For MoSe2 (single layer), we search for the share of Se replaced by S that gives a mean nearest-neighbour distance of 2.414 Å, within 0.006 Å, using PBE as implemented in VASP. We compute this quantity only at 0, 33.3, 66.7, 83.3 and 100 %.

Starting at 66.7 %, we obtain a value of 2.440 Å. A second run at 0 % gives 2.543 Å. It is needed because the first value is too high and one run does not show which way to move. Drawing a straight line through the two latest results places the target at about 84 %. At the nearest setting, 83.3 %, we find 2.426 Å. We continue in the same direction to 100 %, because the last step did not go far enough, and obtain 2.412 Å. The result meets the tolerance, and no further runs are needed. An interpolation between the calculated points reaches 2.414 Å exactly at about 97.6 %.